This search goes through 12 crystals of space group P-4m2 that contain germanium looking for an elastic constant C11 of 254 GPa (tolerance 6 GPa). Each candidate is calculated on its own, using PET-OMat-S in UPET 0.3.1. Each candidate's formation energy is known from previous calculations and listed below.

```
candidate   formation energy (eV/atom)
Ti2Pt2SiGe                      -0.914
Si14GePb                         0.092
SiGe2Pb                          0.217
GeSnPbC                          0.767
HfGe2Sn                          0.270
TaSiGe2                          0.641
Hf2NiPtGe2                      -0.837
Si14GeSn                         0.041
Hf2SiGeSe2                      -0.950
ZrHfSiGeS2                      -1.143
GeSn4C3                          0.715
HfSiGe2                          0.357
```

In earlier results for crystals of space group P-4m2 that contain germanium, those with a higher formation energy mostly showed a lower elastic constant C11. So we lean on the formation energy when choosing.

First candidate: Si14GeSn, with an elastic constant C11 of 160 GPa. Below target. Next is Ti2Pt2SiGe, with a lower formation energy (-0.914 eV/atom). Result: 255 GPa. This is the crystal we were looking for, found after two runs.